Determination of the pressure at which AlN (wurtzite) attains a target lattice parameter a

The pressure at which the lattice parameter a of AlN (wurtzite) reaches 3.068 Å, within 0.004 Å, was sought by calculations at the PET-OMAD-S level with UPET. Runs are available at 0, 5, 10, 15 and 20 GPa only.

A first calculation was made at 0 GPa, yielding 3.114 Å. So far the result is too high. It is known that pressure usually shortens the lattice parameters. Accordingly, 5 GPa is chosen as the next setting, and 3.090 Å is obtained.

The last two results, joined by a straight line, place the target at about 9.6 GPa. At 10 GPa, the nearest setting available, 3.069 Å was obtained. The tolerance is met, and the search is concluded with three runs in total.